A search among films that contain zinc for a crystal with a given work function

Among 13 films that contain zinc, we seek one whose work function equals 4.8 eV within 0.1 eV. The work function is computed with PBEsol in VASP 6.6.1, for a single candidate per run. The following table gives, for each candidate, the mean nearest-neighbour distance as found in earlier calculations.

```json
[
  {"candidate": "MgZn2CdO4(010)", "crystal structure": "Amm2", "film": "11.8 Å", "mean nearest-neighbour distance (Å)": 1.946},
  {"candidate": "ZnO(110)", "crystal structure": "rock salt", "film": "9.1 Å", "mean nearest-neighbour distance (Å)": 2.046},
  {"candidate": "Sc3Ta3Zn2AlGa3(110)", "crystal structure": "–", "film": "7 Å, Zn at the surface", "mean nearest-neighbour distance (Å)": 2.714},
  {"candidate": "ZnNiSn2(10-10)", "crystal structure": "P-3m1", "film": "3.6 Å", "mean nearest-neighbour distance (Å)": 2.515},
  {"candidate": "VZn3(111)", "crystal structure": "Cu3Au type", "film": "4.3 Å", "mean nearest-neighbour distance (Å)": 2.497},
  {"candidate": "Hf2ZnRe(110)", "crystal structure": "Heusler", "film": "6.9 Å", "mean nearest-neighbour distance (Å)": 2.751},
  {"candidate": "MnZn(110)", "crystal structure": "CsCl type", "film": "6.2 Å", "mean nearest-neighbour distance (Å)": 2.547},
  {"candidate": "ZnGaNi2(110)", "crystal structure": "P4/mmm", "film": "8.1 Å", "mean nearest-neighbour distance (Å)": 2.419},
  {"candidate": "ZnSnN2(11-20)", "crystal structure": "P-6m2", "film": "7.3 Å", "mean nearest-neighbour distance (Å)": 2.047},
  {"candidate": "Zr4ZnPt(100)", "crystal structure": "C2/m", "film": "16.3 Å", "mean nearest-neighbour distance (Å)": 2.837},
  {"candidate": "ZnAlPd(110)", "crystal structure": "half-Heusler", "film": "6.2 Å", "mean nearest-neighbour distance (Å)": 2.480},
  {"candidate": "ScZn(110)", "crystal structure": "CsCl type", "film": "9.3 Å", "mean nearest-neighbour distance (Å)": 2.832},
  {"candidate": "ZnSnBi2(11-20)", "crystal structure": "R3m", "film": "6.9 Å", "mean nearest-neighbour distance (Å)": 2.780}
]
```

Previous results for films that contain zinc suggest a rule we can use here: a larger mean nearest-neighbour distance mostly comes with a smaller work function. We pick candidates accordingly.

1. We start with ZnSnBi2(11-20) and obtain a work function of 4.5 eV.
2. The value falls short of the target. A candidate with a smaller mean nearest-neighbour distance is MnZn(110) (2.547 Å), and its result is 4.8 eV.

That meets the target of 4.8 eV, so the search stops with this crystal.